Here we look for a strain along [110] under uniaxial stress that brings the mean nearest-neighbour distance of BaCaTi2O6 (P4/mmm) to 2.1073 Å. The tolerance is 0.0003 Å. The runs use r2SCAN in VASP. Keep the available settings in mind. They are -1.6, -0.8, 0, +0.8 and +1.6 %, and nothing in between.

The first run, at 0 %, gives 2.1066 Å.

With the value too low, we look to what we know: stretching a crystal usually moves its atoms apart. This points to +0.8 %, which gives 2.1074 Å.

Good, that is within the tolerance. No more runs are needed.